## Tuning Sc2PbB2O7 (R32) to a wanted uniaxial stress by varying the strain along [0001] under uniaxial stress

The question is at which strain along [0001] under uniaxial stress the uniaxial stress of Sc2PbB2O7 (R32) reaches −0.67 GPa, within 0.10 GPa. I answered it with r2SCAN calculations in VASP. You can't pick an arbitrary value here. Runs are possible only at -2, -1, +1 and +2 %.

The first run, at +2 %, gives 1.37 GPa.

At this point the result is too high. The physics helps here: more stretching needs more tensile stress. So −1 % is the sensible next step, and it returns −0.65 GPa.

That is within the tolerance, so the search stops here.